The question is which of these 10 crystals of space group P3m1 that contain selenium has a density of 3.522 g/cm³, within 0.100 g/cm³. The density is calculated with PET-OMat-S in UPET, one candidate at a time.

The table below gives the known mean atomic mass of each candidate.

```
candidate     mean atomic mass (u)
FePb2TeSe2                   126.0
Mg6Cd2Se3S5                   48.0
CdSnSeS                       85.5
Cd6TeSe5                      99.7
Cd2Hg2SeS3                   100.1
Zn2Hg2Te2SeS                 112.3
ZnSnPbSe3                    104.7
Mg5HgTe4Se2                   82.5
MgZn3Se4                      67.0
Ca3SiSe                       45.5
```

In earlier results for crystals of space group P3m1 that contain selenium, the mean atomic mass and the density mostly rise together. A higher mean atomic mass therefore points to a higher density, and that guides the choice. First up is Cd2Hg2SeS3. Its density comes out at 6.046 g/cm³. The last result lies above the target. Going to a lower mean atomic mass, the choice is Mg6Cd2Se3S5 with 48.0 u, giving 3.160 g/cm³. That is too low, so the next pick has a higher mean atomic mass: MgZn3Se4, with 67.0 u. It gives 4.554 g/cm³. The closest we got was 3.160 g/cm³ for Mg6Cd2Se3S5. Based on the computed values and the rule the search followed, the mean atomic mass we are looking for should lie between 48.0 u and 67.0 u. There is no untried candidate in that range, so the search stops here.